This section describes a search among 15 crystals of three elements for a minimum direct gap of 1.8 eV (tolerance 0.2 eV). Candidates were calculated sequentially with r2SCANh in VASP 6.6.1. Structural relaxation had been carried out with PBEsol before the present calculations. Known values of mean atomic mass for the candidates are collected in the table below.

| candidate | structure | mean atomic mass (u) |
|---|---|---|
| Ti3SnSe8 | P-4 | 74.51 |
| Ga3AlN4 | P3m1 | 36.52 |
| GaB2P3 | Imm2 | 30.71 |
| Cd2GeO4 | I-42d | 51.64 |
| SrTiO3 | P4mm | 36.70 |
| Si2GeO6 | C222 | 24.98 |
| K2WO4 | C2/m | 46.58 |
| Si2CO6 | C222 | 18.24 |
| BiFeO3 | R3c | 62.56 |
| InCuO2 | P6_3/mmc | 52.59 |
| ZrSi2O6 | C2 | 27.04 |
| TaVO5 | Pmc2_1 | 44.56 |
| MgCd2Se3 | P3m1 | 81.01 |
| Sc3AlN4 | P-6m2 | 27.23 |
| SrCd2As2 | P-3m1 | 92.46 |

Among crystals of three elements, a higher mean atomic mass has in earlier results mostly gone with a smaller minimum direct gap. The selection of candidates was guided accordingly.

For BiFeO3, taken first, the result is 3.0 eV.

Since the result is too high, a candidate with a higher mean atomic mass was selected, namely Ti3SnSe8 (74.51 u), which gives 1.8 eV.

Its value matches the target of 1.8 eV within the tolerance, so this is the crystal being looked for.